For TiBr2F2 (Cmmm) I look for the biaxial strain in the (010) plane at which the in-plane stress comes to −3.32 GPa, within 0.30 GPa, using PBE+D3(BJ) calculations in GPAW. Keep in mind that the only settings I am able to compute are -2, -1, +1 and +2 %.

At −1 % I obtain −1.62 GPa. Since the value is too high and more stretching needs more tensile stress, I shift to −2 %. The result there is −3.45 GPa. This is close enough to the target of −3.32 GPa, and the search ends after two runs.